Wanted is the biaxial strain in the (001) plane at which the volume per atom of HfO2 (P4_2/nmc) comes to 11.42 Å³, give or take 0.03 Å³. The answer comes from calculations with optB88-vdW in CP2K 2026.2. Results can be obtained at 0, +1, +2 and +3 % only.

The first run, at +1 %, gives 11.24 Å³. So far the value is too low. It is known that stretching a crystal usually gives it more volume. This points to +3 % as the next setting. The result is 11.62 Å³. A linear estimate from the last two runs puts the target at about +1.9 %. The closest setting on offer is +2 %. It gives 11.41 Å³. This lies within the tolerance. The search ends after three runs.